This entry searches 12 crystals with the bcc structure for one with an elastic constant C12 of 94.5 GPa, within 7.0 GPa. Each candidate is calculated in turn with PBEsol in VASP. Here are the candidates together with their mean nearest-neighbour distance, as found in earlier calculations.

| candidate | mean nearest-neighbour distance (Å) |
|---|---|
| Rb | 4.8167 |
| Ag | 2.7915 |
| Ti | 2.7769 |
| Sn | 3.2386 |
| Au | 2.8060 |
| Zr | 3.0490 |
| Sc | 3.1418 |
| Cu | 2.4551 |
| Tl | 3.3353 |
| V | 2.5624 |
| Cs | 5.2031 |
| Mo | 2.7124 |

For crystals with the bcc structure, earlier results point to a simple pattern: the mean nearest-neighbour distance and the elastic constant C12 tend to move in opposite directions. A larger mean nearest-neighbour distance mostly means a lower elastic constant C12, and the choice follows from that.

A first calculation for Au yields an elastic constant C12 of 178.2 GPa. Too high. Moving to a larger mean nearest-neighbour distance, the next choice is Tl (3.3353 Å), which yields 34.2 GPa. From a straight line through the last two points, the target corresponds to a mean nearest-neighbour distance of roughly 3.1137 Å. Among the remaining crystals, Sc with 3.1418 Å comes closest. It gives 57.0 GPa. That is below the target. Next comes Zr, with a smaller mean nearest-neighbour distance of 3.0490 Å, and it gives 95.3 GPa. That is close enough to 94.5 GPa, which makes this the crystal the search was after.